At which thickness of a film with (001) faces does the minimum direct gap of SiGeN2O (P2_1) come to 4.42 eV, within 0.02 eV? Calculations with HSE06 in VASP give the answer. The atomic positions and cell shapes were taken from a prior relaxation with PBEsol. Results can be looked up for the settings 4.8, 9.6, 14.4 and 19.2 Å, but not for any intermediate setting.

We start at 4.8 Å, which gives 4.21 eV. The first run was made at an extreme setting, and the result was below the target. Only one side of the range is left to try. With 14.4 Å the value is 4.50 eV. The target lies between the results at 4.8 Å and 14.4 Å, so the next run is at 9.6 Å, between the two. It gives 4.43 eV. This is within the tolerance, so the search stops here.